Finding the pressure at which ScTaO4 (Pc) reaches a target minimum direct gap

This search targets a minimum direct gap of 3.17 eV (within 0.03 eV) for ScTaO4 (Pc) by varying the pressure. All runs use TPSS in VASP. The geometries come from an earlier relaxation with PBEsol, not from the method used for the properties. The settings available to me were 0, 3, 6 and 12 GPa, and I have no results in between.

A first calculation at 3 GPa results in 3.29 eV. The value lies above the target. With only one point I cannot tell the direction, so I try 6 GPa next and obtain 3.43 eV. A linear estimate from the last two points gives about 0.4 GPa. I therefore run at 0 GPa, the nearest available setting, and get 3.19 eV. The result agrees with 3.17 eV within the tolerance, which concluded the search. In total I made three runs.

For completeness, I list every run in the sequence in which it was carried out.

| pressure (GPa) | minimum direct gap (eV) |
|---|---|
| 3 | 3.29 |
| 6 | 3.43 |
| 0 | 3.19 |